### A target ionisation energy among films with (10-10) faces

The target is an ionisation energy of 4.62 eV, within 0.06 eV, and the candidates are 12 films with (10-10) faces. Calculations with PBEsol in VASP are run for one of them at a time.

From earlier calculations we already know the band gap of every candidate. They are collected here.

```
candidate          crystal structure    film  band gap (eV)
Al6SeC3S2(10-10)                P31m  10.4 Å          1.529
Ce2ZrO6(10-10)                 P-3m1   6.5 Å          1.984
GaInCu2O4(10-10)               P-3m1  10.9 Å          0.419
In6SbAs3P2(10-10)               P31m  12.9 Å          0.836
HgTe(10-10)                 wurtzite  15.9 Å          0.177
Ga5InAs6(10-10)                 P31m  18.2 Å          0.771
AlInCu2O4(10-10)               P-3m1   5.3 Å          0.714
MgZn5O6(10-10)                  P31m   4.9 Å          1.911
MgSe(10-10)                 wurtzite  14.6 Å          2.535
CuH(10-10)                  wurtzite  12.2 Å          0.439
Pb4SeS3(10-10)                  R-3m   6.1 Å          0.419
NaSnSb(10-10)                 P6_3mc   3.7 Å          0.523
```

Earlier results for films with (10-10) faces show that those with a larger band gap mostly have a higher ionisation energy, and this guides the choice.

We start with CuH(10-10), which gives 4.41 eV. The value falls short, so we go to AlInCu2O4(10-10), whose band gap of 0.714 eV is larger. We obtain 5.07 eV. A straight line through the last two results puts the target at a band gap of about 0.526 eV. Of the remaining candidates, NaSnSb(10-10) comes nearest (0.523 eV), and it gives 4.62 eV. This crystal satisfies the requirement, and we can stop after three runs.